# A screen of crystals of space group I-4m2 for a chosen lattice parameter a

The task is to find, among 10 crystals of space group I-4m2, a crystal whose lattice parameter a is 4.21 Å, within 0.02 Å. Each candidate is calculated in turn with PBE+D3 as implemented in SIESTA.

The mean atomic mass of each candidate is already known and is listed below.

```
candidate	mean atomic mass (u)
AlGa4As4N	61.96
Ga3SbP2	65.48
ZnHg4S5	102.80
Al2InAsP2	50.94
Ga3SbAs2	80.13
Mg2CdHg2S5	72.25
Cd7Se2S5	78.94
AlIn2N3	49.77
Al2BAsP2	33.61
AlIn2Sb3	103.65
```

For crystals of space group I-4m2, earlier results indicate that the lattice parameter a is mostly larger when the mean atomic mass is higher. The search makes use of this.

Starting with AlIn2Sb3, we obtain a lattice parameter a of 4.58 Å. Because this is too high, the search moves to Cd7Se2S5, a crystal with a lower mean atomic mass of 78.94 u. Its result is 4.22 Å. No further crystals need to be examined, since this one meets the target within the tolerance.